Which of 15 crystals that contain lanthanum reaches a formation energy of −2.9643 eV/atom, within 0.1000 eV/atom? We compute candidates one by one using SevenNet-0 in SevenNet.

Earlier calculations supply the volume per atom of the candidates. They appear in the following table.

| candidate | volume per atom (Å³) |
|---|---|
| LaF3 (P6_3/mmc) | 14.0 |
| La3ScO6 (R-3) | 16.7 |
| LaMgGa (P-6m2) | 25.5 |
| LaGaCd (P-6m2) | 25.5 |
| CaLaTiAlO6 (F-43m) | 11.4 |
| La3In4BiO12 (Pm) | 14.4 |
| LaAgSO (I-4m2) | 20.1 |
| LaCuTe2 (R-3m) | 28.5 |
| LaSc2AlO6 (P4/mmm) | 13.5 |
| LaAlO3 (R-3) | 12.7 |
| SrLaTiAlO6 (F-43m) | 11.6 |
| LaGdY10 (Cm) | 33.0 |
| LaScSi (I4/mmm) | 25.5 |
| La2LuScO6 (P3m1) | 14.5 |
| KLaTi2O6 (Amm2) | 12.3 |

Among crystals that contain lanthanum, a larger volume per atom mostly goes with a higher formation energy, according to earlier results. The search uses this to pick candidates.

LaGdY10 goes first, with a formation energy of 0.0040 eV/atom.

Too high. We pick La3ScO6 with a smaller volume per atom of 16.7 Å³ and obtain −3.5140 eV/atom.

Linear estimate: a volume per atom of about 19.2 Å³. Nearest remaining candidate: LaAgSO (20.1 Å³). Result: −1.5608 eV/atom.

The search ends with no match after three runs. Judging by the results and the guiding rule, the wanted volume per atom lies between 16.7 Å³ and 20.1 Å³, but the untried candidates offer nothing there. The best result remains −3.5140 eV/atom for La3ScO6.